The target is a density of 4.85 g/cm³ for CoNi3Si8 (R-3m), with a tolerance of 0.01 g/cm³. We vary the biaxial strain in the (0001) plane and calculate each setting with PBE in VASP 6.6.1. We can run the calculation at -0.5, 0, +0.5 and +1 %, and at no other setting.

We start at +1 % and obtain 4.76 g/cm³. The result so far is too low, and stretching a crystal usually lowers its density. On that basis the search continues with +0.5 %, which returns 4.79 g/cm³. Following a straight line through the last two runs leads to roughly −0.50 %. The closest available setting, −0.5 %, yields 4.85 g/cm³. That is close enough to the target of 4.85 g/cm³, and the search stops after three runs.